The aim is to find a crystal among 15 crystals that contain iridium whose formation energy is -0.2508 eV/atom, accurate to 0.0400 eV/atom. Candidates are run one at a time with SevenNet-l3i5 in SevenNet.

The mean atomic mass of all candidates is already available, as shown in the following table.

<table>
<tr><th>candidate</th><th>structure</th><th>mean atomic mass (u)</th></tr>
<tr><td>IrRu5</td><td>R32</td><td>116.26</td></tr>
<tr><td>TiIrSi4</td><td>Amm2</td><td>58.74</td></tr>
<tr><td>Ir4W</td><td>I4/m</td><td>190.54</td></tr>
<tr><td>CoNiIrMo</td><td>Pmmm</td><td>101.45</td></tr>
<tr><td>Al5CuIr</td><td>Cm</td><td>55.81</td></tr>
<tr><td>PtRhIr2</td><td>I4/mmm</td><td>170.61</td></tr>
<tr><td>CeAl2Ir2</td><td>I4/mmm</td><td>115.70</td></tr>
<tr><td>Ir2Ru</td><td>CdI2 type</td><td>161.84</td></tr>
<tr><td>NiCu2Ir</td><td>P4mm</td><td>94.50</td></tr>
<tr><td>Co2Ir</td><td>P-3m1</td><td>103.36</td></tr>
<tr><td>Mn9AgIr2N3</td><td>P-3m1</td><td>68.58</td></tr>
<tr><td>Zr3Al3PdIr2</td><td>P-62m</td><td>93.94</td></tr>
<tr><td>Al4NiPt2Ir</td><td>Pmm2</td><td>93.63</td></tr>
<tr><td>PtIr</td><td>Cmmm</td><td>193.65</td></tr>
<tr><td>MgIrP2</td><td>R3m</td><td>69.62</td></tr>
</table>

Among crystals that contain iridium, a higher mean atomic mass has mostly gone with a higher formation energy in earlier results. We use this to choose the next candidate.

1. The search begins with CeAl2Ir2, giving -0.8116 eV/atom.
2. The value falls short of the target, which points to a higher mean atomic mass. The next candidate is Ir4W, with 190.54 u, giving -0.2481 eV/atom.

That makes this the crystal we were after, and the search is complete.